The task is to identify which of 9 crystals of space group Pmc2_1 has a band gap of 0.57 eV within 0.03 eV. Candidates are calculated one after another with r2SCAN+rVV10, using VASP 6.6.1. The following table lists the volume per atom of the candidates as determined in earlier calculations.

```
candidate  volume per atom (Å³)
GeSnTeSe                 27.877
Ge2SeS                   22.296
Ge2TeSe                  26.156
SrPbO2                   17.518
W2TeS3                   20.093
GeSnSe2                  25.320
Ge4Te3Se                 26.303
Te                       32.677
Sn2SeS                   25.992
```

Among crystals of space group Pmc2_1, earlier results indicate that the band gap is mostly smaller where the volume per atom is larger. This trend was used in selecting candidates.

For GeSnSe2, the first candidate, the band gap is calculated to be 0.93 eV. This result is too high, so a crystal with a larger volume per atom is taken next: GeSnTeSe, with a volume per atom of 27.877 Å³. It gives 0.56 eV. As this value lies within the tolerance of the target, the search among the crystals was concluded with this candidate.